At what thickness of a film with (0001) faces does the surface energy of Al2O3 (R-3c) come to 1.534 J/m², within a tolerance of 0.001 J/m²? Calculations with PBE in VASP 6.6.1 are used to find out. For this question the available runs cover 4.4, 8.7, 13.1 and 17.5 Å only.

The opening run is made at 4.4 Å and comes out at 1.651 J/m². Too high at the extreme setting, so the next run moves inward. At 8.7 Å the result is 1.534 J/m². The search ends here, since 1.534 J/m² at 8.7 Å is within the tolerance. It took two runs.